The task is to find the share of Mg replaced by Zn at which the lattice parameter b of Mg2SiGeO6 (Cc) reaches 8.9757 Å, within 0.0100 Å. This is answered by calculations with MACE-MPA-0+D3(BJ) in MACE. The settings for which runs can be made are limited to 0, 25, 50 and 75 %. Values between or beyond these cannot be calculated.

The initial calculation at 75 % yields 9.1825 Å.

The first run, at the extreme setting, gave a value that was too high, which leaves only one direction open. The run at 25 % comes next and yields 8.9712 Å.

This is within the tolerance, and the search ends here.